# Searching crystals that contain sulfur for a wanted minimum direct gap

The goal is a minimum direct gap of 2.05 eV, within 0.09 eV. There are 12 crystals that contain sulfur to choose from, and each is calculated with LDA (VWN) in FLEUR only when needed. The crystal structures were relaxed beforehand with PBEsol, a different method from the one used for these values.

Each candidate's mean atomic mass is given below. It does not need to be calculated:

```json
[
  {"candidate": "Zn3HgSeS3 (P3m1)", "mean atomic mass (u)": 71.5},
  {"candidate": "Mg2SeS (P-4m2)", "mean atomic mass (u)": 39.9},
  {"candidate": "Zn2SeS (Cm)", "mean atomic mass (u)": 60.4},
  {"candidate": "ZnIn2S4 (spinel)", "mean atomic mass (u)": 60.5},
  {"candidate": "CdZnS2 (P3m1)", "mean atomic mass (u)": 60.5},
  {"candidate": "Cd6Se5S (P3m1)", "mean atomic mass (u)": 91.8},
  {"candidate": "HgSnS2 (P3m1)", "mean atomic mass (u)": 95.9},
  {"candidate": "KAuS (Cmcm)", "mean atomic mass (u)": 89.4},
  {"candidate": "K6SeS2 (I4/mmm)", "mean atomic mass (u)": 42.0},
  {"candidate": "InTlS2 (R-3m)", "mean atomic mass (u)": 95.8},
  {"candidate": "Cd2HgS3 (P3m1)", "mean atomic mass (u)": 86.9},
  {"candidate": "MgS (wurtzite)", "mean atomic mass (u)": 28.2}
]
```

To pick the next candidate, we use a trend seen in earlier results for crystals that contain sulfur: a higher mean atomic mass mostly comes with a smaller minimum direct gap. The first candidate is ZnIn2S4, with a minimum direct gap of 1.23 eV. Since the result is too low, we pick a crystal with a lower mean atomic mass, namely Mg2SeS (39.9 u), and get 2.61 eV. Taking a straight line through the last two points, the target falls at a mean atomic mass of about 48.3 u. Nearest among the rest is K6SeS2 at 42.0 u, giving 2.08 eV. Since the result lies within the tolerance, the search is over and this crystal is the one sought.